# Tuning the strain normal to the plane of Li2TaNbO6 (R-3) through the biaxial strain in the (0001) plane

To find the biaxial strain in the (0001) plane at which Li2TaNbO6 (R-3) attains a strain normal to the plane of 1.5 %, within 0.1 %, we performed a series of PBEsol calculations with Quantum ESPRESSO. Since runs are possible only at -2, -1, +1 and +2 %, the answer is restricted to these values.

An initial calculation at +2 % yields -1.4 %. It is known that a crystal that is stretched in a plane usually gets thinner across it. As the current result was too low, this pointed to +1 % as the next setting, and the run there gave -0.7 %. From a linear estimate through the previous two runs, the target should lie at about -2.1 %. The closest setting that can be used is -2 %, and it gives 1.5 %. This is close enough to the target of 1.5 % to fall within the tolerance, which ended the search.